# Density of KLiNb2Se4 (P-3m1) as a function of strain along [11-20] under uniaxial stress

At what strain along [11-20] under uniaxial stress does the density of KLiNb2Se4 (P-3m1) come to 5.71 g/cm³, within 0.01 g/cm³? To answer this, we carried out PBEsol calculations with ABINIT 10.8.3. Only the settings 0, +1, +2 and +3 % are accessible in these calculations.

The search begins at +3 %, with a result of 5.63 g/cm³.

Our value is too low. We know that stretching a crystal usually lowers its density, so the next setting to try is +1 %, and it yields 5.68 g/cm³.

Fitting a straight line to the last two points gives an estimate of about −0.2 %. The next run is at the nearest available setting, 0 %, and gives 5.71 g/cm³.

That result lies within the tolerance, so the search stops after three runs.